### Screening crystals that contain hafnium for one particular minimum direct gap

The task is to find, among 16 crystals that contain hafnium, one with a minimum direct gap of 3.155 eV, give or take 0.100 eV. Each candidate is calculated in turn with PBEsol+U in SIESTA.

The following table shows the mean nearest-neighbour distance of each candidate. These values come from earlier calculations.

| candidate | mean nearest-neighbour distance (Å) |
|---|---|
| HfTiPb2O6 (P4mm) | 2.098 |
| SrHfO3 (I4/mcm) | 2.174 |
| Ba2HfTiO6 (P4/mmm) | 2.181 |
| Zr2HfTiS8 (P-4m2) | 2.516 |
| Zr2HfTiSe8 (I-42m) | 2.583 |
| HfSiO4 (P2_1/c) | 1.830 |
| Sr2HfTiO6 (I4/m) | 2.110 |
| HfO2 (rutile) | 2.078 |
| Zr2HfTiO8 (P2) | 2.016 |
| Zr2HfTiO8 (P-4m2) | 2.043 |
| Zr2HfTiSe8 (P-4m2) | 2.659 |
| HfTiPb2O6 (R3m) | 2.097 |
| SrHfTiPbO6 (F-43m) | 2.148 |
| BaSrHfTiO6 (F-43m) | 2.161 |
| Zr2HfTiS8 (I-42m) | 2.448 |
| HfTiPb2O6 (Imm2) | 2.095 |

In earlier results for crystals that contain hafnium, those with a larger mean nearest-neighbour distance mostly had a smaller minimum direct gap. This rule shapes which candidate comes next. We start with Zr2HfTiS8 (P-4m2). The calculation gives 0.606 eV. This is below the target. A candidate with a smaller mean nearest-neighbour distance should help, and Zr2HfTiO8 (P2) has one, at 2.016 Å. Its result is 3.188 eV. That makes this crystal the answer. It took two runs to find it.